At what biaxial strain in the (100) plane does Si4Ge (Cm) arrive at a volume per atom of 20.97 Å³, give or take 0.03 Å³? The search below answers this with PBE calculations in GPAW 26.7.0. Because runs can only be performed at -1, -0.5, 0, +0.5 and +1 %, the question comes down to choosing among these settings.

The first run, at 0 %, gives 21.12 Å³.

So far the result is too high. Physics offers a guide here: stretching a crystal usually gives it more volume. Following that hint, the next run uses -0.5 % and yields 20.96 Å³.

That is within the tolerance, so the search ends there, after two runs.